At which share of Pd replaced by Li does the lattice parameter b of Ni2Pd4Ge3 (Amm2) reach 10.903 Å, within 0.020 Å? r2SCAN calculations in VASP 6.6.1 answer this. Calculations are available only at the following settings: 0, 6.25, 12.5 and 25 %.

A first run is made at 25 %. It gives 11.336 Å.

Because the first setting lay at the limit of the range and the value came out too high, only one side is left to search. The run at 12.5 % gives 11.092 Å.

A straight line through the two latest runs gives about 2.8 %. Rounded to the nearest setting, 0 %, the run yields 10.899 Å.

With this value inside the tolerance, the search is complete after three runs.